The question was which share of Ge replaced by C brings the volume per atom of Si8Ge3Sn (Cm) to 21.698 Å³, give or take 0.200 Å³. I answered it with r2SCAN runs in the unnamed code. We can only run it at 0, 33.3, 66.7 and 100 %.

At 66.7 %, the result was 17.555 Å³.

That is too low. One run doesn't tell which way to go, so I ran a second one at 0 %. It gave 21.788 Å³. This lies within the tolerance of the target. The search took two runs.